Calculations with PBE in Quantum ESPRESSO were used to find the thickness of a film with (11-20) faces at which AlGa2As2P (P3m1) has an ionisation energy of 5.254 eV, within 0.020 eV. No runs can be made at settings other than 4, 6, 8 and 10 Å.

A value of 5.476 eV was obtained from the first run, at 4 Å.

Since the first run already used an extreme setting and its value came out too high, the search could only continue in one direction. The next run was made at 8 Å, which gave 5.216 eV.

Between 4 Å and 8 Å the target is passed, so the next run was placed at 6 Å, which gave 5.257 eV.

The tolerance is met by this value, so the search was concluded.